Among 15 crystals that contain tantalum, the search looks for one with a maximum zone-centre phonon frequency without LO shift of 221.9 cm⁻¹ (within 30.0 cm⁻¹). Each candidate is calculated separately with MACE-MPA-0 in MACE. Earlier calculations give the mean nearest-neighbour distance for every candidate, as shown in the following table.

```
candidate            mean nearest-neighbour distance (Å)
Ta3NbN4O4 (Cm)                                     1.964
TaAg3 (Cu3Au type)                                 2.950
TaRuGe2 (Heusler)                                  2.724
ZrTiTa2O8 (Pmm2)                                   2.013
ZrTaSiC (R3m)                                      2.356
TaSnPb2O6 (P4/mmm)                                 2.190
TaTlO4 (Cmc2_1)                                    2.064
TaInGe2O6 (P4/mmm)                                 2.138
TaPtGe (P4/nmm)                                    2.582
YHf2TaO8 (I-4)                                     2.013
TaVO4 (P2_1/c)                                     1.994
Ta3SnTe6 (P6_3/mcm)                                2.850
Ba2TaAlO6 (Fm-3m)                                  2.169
TaNbS5 (I4mm)                                      2.341
TaWCN (R3m)                                        2.145
```

Among crystals that contain tantalum, earlier results suggest that the maximum zone-centre phonon frequency without LO shift mostly falls as the mean nearest-neighbour distance rises. The search uses this to choose the next candidate.

1. The first candidate is TaTlO4, and its maximum zone-centre phonon frequency without LO shift comes out as 865.1 cm⁻¹.
2. The last result is too high, so a crystal with a larger mean nearest-neighbour distance is next: Ta3SnTe6, whose mean nearest-neighbour distance is 2.850 Å. It gives 194.5 cm⁻¹.

This is the crystal that was looked for, found after two runs.